Here the search runs over crystals, not settings: 9 crystals of the CsCl type, each calculated in turn with revPBE in VASP, until one has a volume per atom of 24.37 Å³ within 0.40 Å³. This table lists the known mean atomic mass of each candidate.

```
candidate  mean atomic mass (u)
YHg                      144.75
AlNi                      42.84
LiHg                     103.77
AlRu                      64.03
HoSe                     121.95
TiAl                      37.42
AlP                       28.98
TiNi                      53.28
AgCl                      71.66
```

For crystals of the CsCl type, earlier results suggest that the volume per atom is mostly larger when the mean atomic mass is higher. We let this guide the search.

1. Starting with AgCl, we get a volume per atom of 21.29 Å³.
2. The result is below the target, so we move to a higher mean atomic mass. The crystal LiHg, at 103.77 u, gives 19.76 Å³.
3. Against the rule of thumb, LiHg took us away from the target. The mean atomic mass alone does not decide the result, so the search goes on. Since the value is too low, the next candidate has a higher mean atomic mass: YHg with 144.75 u, giving 26.48 Å³.
4. The last two results give a linear estimate of about 131.88 u for the mean atomic mass. Of the remaining crystals, HoSe, at 121.95 u, is nearest, and it gives 24.22 Å³.

So this is the crystal we wanted, found after four runs.